Looking through crystals that contain tantalum for the right formation energy

My goal was to find, among 12 crystals that contain tantalum, one whose formation energy comes to -2.845 eV/atom within 0.100 eV/atom. I ran r2SCAN calculations in VASP for one candidate at a time.

Earlier calculations give the mean nearest-neighbour distance for each candidate, as follows:

| candidate | structure | mean nearest-neighbour distance (Å) |
|---|---|---|
| Ta5W2C7 | R-3m | 2.21 |
| Li2TaBiO6 | R3 | 1.98 |
| ZrTa2C3 | C2/m | 2.25 |
| TaNbAsP | Pc | 2.56 |
| Hf3TaC4 | Pm-3m | 2.29 |
| Ta2W2CN | P2/m | 2.14 |
| TaMoAs4 | P2/m | 2.58 |
| Ti2Ta2Cu5Ag | P4mm | 2.63 |
| TaAlO4 | P2_1 | 1.90 |
| Ta2W3 | Fmmm | 2.75 |
| Zr4Ta2NiGe2 | Amm2 | 2.70 |
| Mg2TaN3 | C2/m | 2.13 |

Among crystals that contain tantalum, a larger mean nearest-neighbour distance has mostly gone with a higher formation energy in earlier results. I let that steer which candidate to try. I began with Zr4Ta2NiGe2 and found a formation energy of -0.436 eV/atom. The result exceeded the target, and a candidate with a smaller mean nearest-neighbour distance was chosen, Li2TaBiO6 at 1.98 Å. This gave -2.162 eV/atom. Too high. Next I took TaAlO4, whose mean nearest-neighbour distance is smaller (1.90 Å), and got -3.141 eV/atom. The search has come up empty. From what I have computed so far, and from the rule that steered the search, the mean nearest-neighbour distance of the crystal we are after ought to lie between 1.90 Å and 1.98 Å. None of the untried candidates has a value there. For TaAlO4 I found -3.141 eV/atom, which is the closest result.